The question is which biaxial strain in the (001) plane brings the effective hole mass of LaLuAl2O6 (I-42m) to 1.02 mₑ, within 0.01 mₑ. Each run uses PBEsol in VASP. Available settings for runs: -2, -1, 0 and +1 %, and none in between.

At 0 %, the result is 0.99 mₑ.

The value falls short of the target, and the right direction is not yet clear. At +1 %, the result is 1.06 mₑ.

The target of 1.02 mₑ lies between the results for 0 % and +1 %, the two neighbouring settings, and is matched by neither within tolerance, so no setting is found. 0 % is closest, with 0.99 mₑ. A linear estimate between them gives about +0.4 %.